Here we search for the biaxial strain in the (001) plane that gives TaNb3C4 (Cmmm) an in-plane stress of -14.02 GPa, to within 1.00 GPa. The calculations are done with PBE, using VASP. To answer this, we work with a short list of settings: -2, -1, +1 and +2 %. No other settings can be used for the runs.

To start, we run the calculation at +1 %. It gives 6.21 GPa. Let us use what we know from physics. The current value is too high, and more stretching needs more tensile stress. That points us toward -1 %, and the calculation gives -6.79 GPa. The last two runs define a straight line, and that line reaches the target near -2.1 %. The closest setting on offer is -2 %. It gives -14.05 GPa. We have reached -14.02 GPa within the tolerance, and the search ends here.